We seek the pressure at which NiCu3 (Cmmm) has a lattice parameter a of 2.685 Å, to within 0.005 Å, and determine it with EAM calculations in LAMMPS 22 Jul 2025. We are restricted to the settings 0, 1.5, 3, 4.5 and 6 GPa, since these are the only ones for which calculations can be run.

The first run, at 1.5 GPa, gives 2.675 Å. The value so far is too low. Since pressure usually shortens the lattice parameters, the next setting lies on the side that corrects this, and it is 0 GPa. It gives 2.699 Å. No available setting reaches 2.685 Å within the tolerance. The target lies between the results for the neighbouring settings 0 GPa and 1.5 GPa, but neither result is close enough. The closer of the two is 1.5 GPa, with 2.675 Å. A straight line between the two results reaches the target at about 0.9 GPa.